The target is a mean nearest-neighbour distance of 2.5710 Å for Pd2Ge (P6_3/mmc), with a tolerance of 0.0030 Å. We vary the pressure and calculate each setting with revPBE in SIESTA 5.4.2. Only the settings 0, 3, 6 and 12 GPa can be computed, and the search is restricted to these values.

The search begins at 0 GPa, with a result of 2.6350 Å. The result so far is too high, and pressure usually brings the atoms closer together. On that basis the search continues with 3 GPa, which returns 2.6165 Å. A straight line through the last two runs reaches the target at about 10.4 GPa. The nearest available setting is 12 GPa, which gives 2.5700 Å. That is close enough to the target of 2.5710 Å, and the search stops after three runs.